I wanted to find the thickness of a film with (001) faces at which Na2SO4 (Fddd) had a minimum direct gap of 4.73 eV, to within 0.01 eV, and ran PBE calculations in VASP to find it. The set of settings open to calculation was 6.2, 9.4, 12.5 and 15.6 Å, and nothing else.

Starting at 9.4 Å, I got 4.65 eV. This was too low. With only one result I could not tell which way to move, so the second run was at 15.6 Å, giving 4.73 eV. That was within the tolerance of the target, so the search stopped there.